The task is to find, among 12 crystals that contain nitrogen, one whose band gap is 1.162 eV to within 0.050 eV. Each candidate is calculated in turn with PBE in PySCF 2.15.1. Before these calculations, the structures had been relaxed with PBEsol, which is not the method used for the values here.

The table below lists the mean atomic mass of each candidate, which is already known.

```
candidate,mean atomic mass (u)
Sn3N4 (Fd-3m),58.9
KTiCuN2 (P-4m2),35.7
In3BN4 (P3m1),51.4
Al2In3BN6 (P31m),41.1
ZrN (NiAs type),52.6
Ga3InAsN3 (P3m1),55.1
Nb2CN (P4/nmm),53.0
NaTiCuN2 (P-4m2),32.5
Zn3WN4 (P2_1),54.5
GaIn2SbN2 (P3m1),74.9
Ta4WCN4 (P3m1),97.6
ScAlN2 (P3m1),25.0
```

Among crystals that contain nitrogen, a higher mean atomic mass has mostly gone with a smaller band gap in earlier results. This tells us where to look first.

We start with Ga3InAsN3. Its band gap is 0.000 eV. That is too low, so we turn to a crystal with a lower mean atomic mass: NaTiCuN2, with 32.5 u. It gives 1.145 eV. This crystal is the one we were looking for, since its result lies within the tolerance of the target.